Which of 11 zinc vacancies has a defect formation energy of 4.72 eV, within 0.10 eV, is examined here with PBEsol in the unnamed code, the defect formation energy being calculated for one candidate at a time. Earlier calculations provide the outward shift of the neighbours for each candidate, as summarized below.

```
candidate   crystal structure                                                                               defect  mean outward shift of neighbours (Å)
ZnCuAgPt                 Pmm2                                                         Zn vacancy, cell of 31 atoms                                   0.0
Zn3CdSn2O8                 Pm                                           Zn vacancy (site 1 of 3), cell of 27 atoms                                   0.1
MgZn6Te7                  R3m                                           Zn vacancy (site 5 of 6), cell of 41 atoms                                  -0.2
Zn3HgS4                 P-4m2  Zn vacancy (site 1 of 2), +1.2% biaxial strain in the (001) plane, cell of 31 atoms                                  -0.1
ZnO                       R3m                                           Zn vacancy (site 1 of 4), cell of 31 atoms                                   0.2
MgZnO2                  P-4m2                                                         Zn vacancy, cell of 31 atoms                                   0.2
Zn2BeTeSe2               P3m1                                          Zn vacancy (next to 4 Se), cell of 23 atoms                                  -0.1
Mg3Zn3SeS5               P3m1                                           Zn vacancy (site 2 of 3), cell of 47 atoms                                   0.1
Zn2Cd3TeS4              I-4m2                                                         Zn vacancy, cell of 29 atoms                                   0.0
ScZn3GaO6                 R3m                                           Zn vacancy (site 3 of 3), cell of 32 atoms                                   0.3
Zn6TeSeS4                P3m1                                           Zn vacancy (site 3 of 6), cell of 35 atoms                                  -0.1
```

In earlier results for zinc vacancies, crystals with a larger outward shift of the neighbours were mostly found to have a higher defect formation energy, and this was taken into account in choosing the next candidate.

The first crystal examined is the Zn vacancy in Zn2Cd3TeS4, and its defect formation energy is 3.34 eV. The result lies below the target. Accordingly, the Zn vacancy in Zn3CdSn2O8, whose outward shift of the neighbours of 0.1 Å is larger, is calculated next and gives 4.72 eV. The target of 4.72 eV is reached by the Zn vacancy in Zn3CdSn2O8, which gives 4.72 eV.